Search among crystals that contain niobium for a specified formation energy

Among 11 crystals that contain niobium, a crystal with a formation energy of -2.9181 eV/atom (tolerance 0.0900 eV/atom) is sought. Candidates are calculated one after the other with PBEsol using VASP. The table below lists the candidates together with their mean nearest-neighbour distance, as obtained in earlier calculations.

```
candidate,mean nearest-neighbour distance (Å)
Nb3P (I-42m),2.557
Nb2CN (Cmmm),2.178
HfNbVN3 (Imm2),2.116
Ta2Nb2SbAs4P3 (Cm),2.569
Ta3NbAl8 (P3m1),2.647
Hf3NbO8 (Amm2),2.048
Na3NbS4 (P-43m),2.479
HfTaNbN3 (Amm2),2.224
HfNbN2 (P4/mmm),2.217
TiNbCl6 (Fm-3m),2.371
HfTaNb2O8 (Pmmm),2.032
```

The choice is guided by earlier results for crystals that contain niobium, in which the formation energy is mostly higher where the mean nearest-neighbour distance is larger.

For HfNbN2, the first candidate, a formation energy of -1.5978 eV/atom is calculated.

The value exceeds the target. Next, HfTaNb2O8 is chosen for its smaller mean nearest-neighbour distance (2.032 Å), and -2.8608 eV/atom is obtained.

This crystal is accordingly taken as the one that was looked for, and no further crystals are examined.